### The density across crystals of three elements and how to hit a target

Which of 10 crystals of three elements has a density of 11.0 g/cm³, within 0.3 g/cm³? We calculate the density for one candidate at a time with PBE in CP2K 2026.2.

We already know the mean atomic mass of each candidate, collected in the table below.

```
candidate  structure  mean atomic mass (u)
W2SeO9          Cmmm                    49
MgZrO3        I4/mcm                    33
ZrTiO4          Cmmm                    34
VNiPt           Imm2                   102
CsOs2O6        Fd-3m                    68
ZnGa2S4        P-42m                    48
Nb2W4Mo         Fmm2                   145
Ni2SeS         P-6m2                    57
HfWO4             Pc                    71
ZrHfO4        P4/mmm                    56
```

For crystals of three elements, a higher mean atomic mass has mostly gone along with a higher density in earlier results. That trend guides which candidate to try. Starting with ZrHfO4, the calculation gives 8.4 g/cm³. With the result below the target, we try HfWO4, whose mean atomic mass of 71 u is higher. Its result is 10.8 g/cm³. It therefore matches the target of 11.0 g/cm³, and the search is complete.